## Finding the strain along [110] under uniaxial stress that gives Hf3Ge2 (P4/mbm) a chosen density

This section describes a search for the strain along [110] under uniaxial stress that brings the density of Hf3Ge2 (P4/mbm) to 12.07 g/cm³, within a tolerance of 0.01 g/cm³. All runs used PET-MAD-S 1.6 in UPET. Runs could be performed only at 0, +1.2, +2.4 and +3.6 %.

Starting at 0 %, we obtain 12.12 g/cm³.

Our value is too high. We know that stretching a crystal usually lowers its density, so the next setting to try is +1.2 %, and it yields 12.07 g/cm³.

The result falls within the tolerance, which completes the search after two runs.